Adjusting biaxial strain in the (001) plane to reach a chosen band gap in AgAuF4 (I4/mcm)

For AgAuF4 (I4/mcm), the band gap depends on the biaxial strain in the (001) plane. Runs with PBEsol in GPAW 26.7.0 find the biaxial strain in the (001) plane that gives 0.660 eV, within 0.005 eV. The choice of setting is limited to -2, -1, 0, +1 and +2 %.

The search starts at 0 %. The result is 0.637 eV. This is too low. The direction is not yet known, so a second run is made at +2 %. It gives 0.696 eV. Drawing a straight line through the last two results points to about +0.8 %. The next run is at +1 %, the nearest possible. It gives 0.663 eV. The target 0.660 eV is met within the tolerance. The search ends here.

The runs are collected in the table below. The order is that of execution.

| strain (%) | band gap (eV) |
|---|---|
| 0 | 0.637 |
| 2 | 0.696 |
| 1 | 0.663 |